### Progress report: searching crystals that contain lanthanum for a chosen bulk modulus

The question is which of 10 crystals that contain lanthanum has a bulk modulus of 69.7 GPa, within 5.0 GPa. We calculate the bulk modulus with SevenNet-l3i5 in SevenNet, one candidate at a time. We start from the formation energy of each candidate, which earlier calculations provide:

| candidate | structure | formation energy (eV/atom) |
|---|---|---|
| La3TiAl2O9 | P4/mmm | -3.2607 |
| LaRu3SiGe | P6_3/mmc | -0.5904 |
| LaWSb3 | Pbcm | -0.3729 |
| LaTe | rock salt | -1.5959 |
| La3TiO6 | P-62m | -3.2137 |
| LaTiAl2O6 | P-3m1 | -2.8889 |
| Li2La | cubic Laves | 0.0818 |
| La2ScAlO6 | R-3 | -3.3995 |
| NaLaZr2O6 | P4/mmm | -3.0860 |
| LaNiPt4 | Cmmm | -0.7138 |

Earlier results for crystals that contain lanthanum show that those with a higher formation energy mostly have a lower bulk modulus. We use this to guide the choice of candidates.

For the first candidate, Li2La, the result is 23.8 GPa.

The result is below the target, which points to a crystal with a lower formation energy. Next is LaNiPt4 (-0.7138 eV/atom), giving 162.7 GPa.

Drawing a straight line through the last two results, we expect the target at a formation energy of roughly -0.1811 eV/atom. LaWSb3, with -0.3729 eV/atom, is the nearest remaining candidate and gives 67.3 GPa.

This crystal is the one we were looking for, so the search stops here.